## Share of Se replaced by P as a control parameter for the film height of ZrSe2 (sheet)

The question is at which share of Se replaced by P the film height of ZrSe2 (sheet) reaches 3.160 Å, within 0.005 Å. We answer it with PBEsol calculations in VASP. The runs can only be carried out at the following settings: 0, 4.17, 7.14 and 12.5 %.

At 7.14 %, the first calculation gives 3.216 Å. Too high. To learn the direction, we make a second run at 0 %, which yields 3.159 Å. The result is within the tolerance, which completes the search. In total we made two runs. Between the runs, an interpolation puts the exact target of 3.160 Å near 0.13 %.